### Which of the crystals that contain sulfur has the wanted minimum direct gap

Goal: a minimum direct gap of 4.37 eV, within 0.09 eV. Candidates: 14 crystals that contain sulfur. Method: AM05 in Quantum ESPRESSO, one candidate per run. The crystal structures were relaxed beforehand with a different method, r2SCAN.

Each candidate's mean atomic mass is known in advance. It is given below.

\begin{tabular}{lrr}
\hline
candidate & structure & mean atomic mass (u) \\
\hline
HgPbSeS & Pmm2 & 129.7 \\
Sc2CdS4 & I-4 & 47.2 \\
AgHgBiS3 & Cc & 102.3 \\
Zn2BeHg3S6 & Cm & 77.8 \\
Zn5TeSeS3 & Imm2 & 63.0 \\
LaSO & Cmce & 62.3 \\
Pb5SeS4 & C2/m & 124.3 \\
CdAgAuSiS4 & I-4 & 71.7 \\
SrSO3 & P2\_1/m & 33.5 \\
LiCdAgSiS4 & I-4 & 47.9 \\
K2SnBiAsS6 & P3 & 61.2 \\
Sn4Se3S5 & R3m & 72.7 \\
ZnPbSeS & Pmm2 & 95.9 \\
ZnAu2SiS4 & I-42m & 77.0 \\
\hline
\end{tabular}

The rule for crystals that contain sulfur is simple. A higher mean atomic mass mostly comes with a smaller minimum direct gap. So mean atomic mass guides the search. The calculation for AgHgBiS3 comes first. It gives a minimum direct gap of 1.33 eV. Below the target. The next candidate, SrSO3, has a lower mean atomic mass of 33.5 u. It gives 4.43 eV. This crystal fits. The search stops here.